### Finding the share of Cl replaced by I at which KCl (rock salt) reaches a target transverse speed of sound

We want to know at which share of Cl replaced by I the transverse speed of sound of KCl (rock salt) comes to 1.744 km/s, allowing 0.040 km/s either way. r2SCAN calculations in the unnamed code will tell us. You can only run the calculation at the following settings: 0, 25, 50, 75 and 100 %.

Our first run is at 0 %. The result is 2.288 km/s.

With 25 %, the next run gives 1.961 km/s. This is the only direction left, because the first run used the last setting at one end of the range and its value was too high.

Fitting a straight line through the last two runs gives about 42 % for the target. The next run is therefore at 50 %, the nearest available setting, and gives 1.741 km/s.

The result is within the tolerance, and the search is finished after three runs.